Among 11 crystals that contain cobalt, one is sought with a density of 9.481 g/cm³, within 0.200 g/cm³. Since each density must be calculated with PET-OMat-S in UPET 0.3.1, the candidates are taken one by one.

For all candidates, the mean atomic mass is known in advance:

```
candidate             mean atomic mass (u)
Fe2Co2Pd3 (I4mm)                        78
Fe3CoB4 (Imm2)                          34
Co6NiPd (Pmm2)                          65
ZrInCoAu (P4mm)                        115
Fe5Co2Ni2Pd (P4/mmm)                    62
Al4CoNiPt2 (Amm2)                       77
CrGaFeCo (F-43m)                        59
NbAl2Co (P4/mmm)                        51
Co2AgPd (P2/m)                          83
Al4CoNi (P4/mmm)                        38
Co6NiIr (P-6m2)                         76
```

The choice is guided by earlier results for crystals that contain cobalt, which show that those with a higher mean atomic mass mostly have a higher density.

1. The search opens with Co2AgPd. Its density is 9.921 g/cm³.
2. The result exceeds the target. The next candidate therefore has a lower mean atomic mass: Fe2Co2Pd3 (78 u), which gives 9.837 g/cm³.
3. According to a straight line through the last two points, the target lies at a mean atomic mass of about 57 u. The remaining candidate closest to this is CrGaFeCo (59 u), giving 7.926 g/cm³.
4. A linear estimate from the last two results suggests a mean atomic mass of about 74 u. The closest remaining candidate is Co6NiIr, at 76 u, which yields 11.023 g/cm³.
5. The last two results indicate, by a linear estimate, a mean atomic mass of roughly 68 u. Among those left, Co6NiPd with 65 u is nearest, and its result is 9.397 g/cm³.

With this value the target of 9.481 g/cm³ is met within the tolerance, and this crystal is taken as the one sought.